Using SIESTA with PBE, candidates among 9 crystals that contain copper are calculated one by one until one has a longitudinal speed of sound of 3.222 km/s, within 0.090 km/s. Candidates with their known mean atomic mass:

```
candidate     structure  mean atomic mass (u)
CuAgBr2             R3m                 82.81
InCuO2         P6_3/mmc                 52.59
CuAu3        Cu3Au type                163.61
CdCu2Sn           P-6m2                 89.55
CuSnP2            I-42d                 61.05
CuSn2          fluorite                100.32
CuH            wurtzite                 32.28
GaCuO2         P6_3/mmc                 41.32
Li2Cu2AgCl5        C2/m                 42.61
```

Choice of candidate uses a trend from earlier results: among crystals that contain copper, those with a higher mean atomic mass mostly have a lower longitudinal speed of sound.

Starting with CdCu2Sn, the longitudinal speed of sound comes out at 3.429 km/s.

Since the value is too high, a crystal with a higher mean atomic mass is chosen next. This is CuSn2, with 100.32 u, and it gives 3.452 km/s.

CuSn2 does not fit the trend and moves the value away from the target. The mean atomic mass cannot be the whole story. Since the value is too high, a crystal with a higher mean atomic mass is chosen next. This is CuAu3, with 163.61 u, and it gives 3.211 km/s.

Close enough to 3.222 km/s, so this crystal is the answer. Stopped after three runs.